## Lattice parameter c of SnC (P6_3mc) as a function of pressure

Problem: find the pressure for which the lattice parameter c of SnC (P6_3mc) equals 11.29 Å within a tolerance of 0.02 Å. Calculations use r2SCAN in the unnamed code. Consider only 0, 4, 8, 12 and 16 GPa, since runs at any other setting are not possible here.

At 0 GPa, the calculation yields 11.66 Å. The value so far is too high. Since pressure usually shortens the lattice parameters, the next setting is 4 GPa. It gives 11.56 Å. A straight line through the last two runs reaches the target at about 14.8 GPa. The nearest available setting is 16 GPa, which gives 11.30 Å. Since this agrees with the target 11.29 Å within the tolerance, the search stops here.